The search determines the biaxial strain in the (0001) plane at which the effective electron mass of WS2 (R3m) reaches 0.53 mₑ to within 0.01 mₑ, using vdW-DF-C09 calculations in SIESTA 5.4.2. Results are available solely for -3.6, -2.4, -1.2 and 0 %.

At −3.6 % the result is 0.42 mₑ. With the first run at the end of the range already too low, the remaining candidates lie on one side. Of these, −2.4 % comes next and gives 0.45 mₑ. A linear estimate places the target at about +0.8 %. The run at the nearest setting, 0 %, yields 0.53 mₑ. With 0.53 mₑ at 0 %, the target of 0.53 mₑ is met in three runs.